To locate the share of P replaced by N that brings the mean nearest-neighbour distance of Ga4AsP3 (Pmm2) to 2.409 Å (tolerance 0.020 Å), we carried out a series of MACE-MPA-0 calculations with MACE 0.3.16. Calculations are available only at the following settings: 0, 33.3, 66.7 and 100 %.

We began at 33.3 %, which yields 2.201 Å. As the result lies below the target and a single run does not indicate which way to proceed, we tried 100 %, which gives 2.044 Å.

The previous change moved the value away from the target. A run on the opposite side, at 0 %, yields 2.396 Å. With the target of 2.409 Å reproduced within the tolerance, the search is complete.

The complete set of runs is given in the following table, ordered as they were performed.

| share replaced (%) | mean nearest-neighbour distance (Å) |
|---|---|
| 33.3 | 2.201 |
| 100 | 2.044 |
| 0 | 2.396 |